The task is to find, among 11 crystals of space group Fmmm, one whose mean nearest-neighbour distance is 2.6528 Å within 0.0300 Å. The mean nearest-neighbour distance comes from SevenNet-l3i5 calculations in SevenNet 0.13.0, run for one candidate at a time. Here is the mean atomic mass for all candidates, which was known beforehand.

<table>
<tr><th>candidate</th><th>mean atomic mass (u)</th></tr>
<tr><td>Ca2InGe</td><td>66.9</td></tr>
<tr><td>Zr2CN</td><td>52.1</td></tr>
<tr><td>Ca2CdGe</td><td>66.3</td></tr>
<tr><td>TiMo6</td><td>89.1</td></tr>
<tr><td>Sc3InN4</td><td>38.2</td></tr>
<tr><td>SrCu2As2</td><td>72.9</td></tr>
<tr><td>VMo2Si6</td><td>45.7</td></tr>
<tr><td>ReW2</td><td>184.6</td></tr>
<tr><td>Ta3Mo2</td><td>146.9</td></tr>
<tr><td>W3Mo2</td><td>148.7</td></tr>
<tr><td>Al2Cl3F3</td><td>27.2</td></tr>
</table>

Among crystals of space group Fmmm, a higher mean atomic mass has mostly gone with a larger mean nearest-neighbour distance in earlier results, so the next candidate is chosen accordingly.

For Zr2CN, the first candidate, the result is 2.3235 Å. The result is below the target, so I moved to a crystal with a higher mean atomic mass, namely SrCu2As2 at 72.9 u. It gives 2.6573 Å. This is close enough to 2.6528 Å, and the search ends here after two runs.